PBE calculations in the unnamed code are run on 13 crystals of two elements, one at a time, until one shows a density of 5.693 g/cm³ within 0.500 g/cm³.

The following table gives the mean atomic mass, already known, for each candidate.

```
candidate           mean atomic mass (u)
InN (wurtzite)                     64.41
BP4 (P-6m2)                        26.94
Ti3W (P6_3/mmc)                    81.86
IrO (NiAs type)                   104.11
Sc2Ta (P-3m1)                      90.29
ZrO2 (C2/c)                        41.07
Al3Pd (Cu3Au type)                 46.84
AsTe2 (CdI2 type)                 110.04
Sb2S (P6/mmm)                      91.86
HfW (P6/mmm)                      181.17
Ca2B3 (P-3m1)                      22.52
FeSi3 (P6_3/mmc)                   35.02
Ti3O4 (P6/mmm)                     29.66
```

Among crystals of two elements, a higher mean atomic mass has mostly gone with a higher density in earlier results, and the search uses this. FeSi3 is calculated first and gives 4.505 g/cm³. Since the value falls short of the target, we pick ZrO2, with a higher mean atomic mass of 41.07 u. Its result is 5.905 g/cm³. This crystal is the match, and the search concludes.